### Matching the mean nearest-neighbour distance of Ga4GeO8 (C2/m) to a goal through the biaxial strain in the (010) plane

Using GFN1-xTB in tblite, we look for the biaxial strain in the (010) plane that brings the mean nearest-neighbour distance of Ga4GeO8 (C2/m) to 1.8824 Å, with a tolerance of 0.0020 Å. The available settings are limited to -2, -1, 0, +1 and +2 %.

Starting at 0 %, the result is 1.8702 Å. Our current value is too low, and stretching a crystal usually moves its atoms apart. The search therefore moves to +1 %, which gives 1.8782 Å. Still short of the target, though closer. Going further, to +2 %, we obtain 1.8858 Å. Neither +1 % nor +2 %, which are neighbours among the settings, gives a result within the tolerance, although the target of 1.8824 Å lies between their results. The closest is +2 %, with 1.8858 Å. A straight line between the two points reaches the target at about +1.6 %.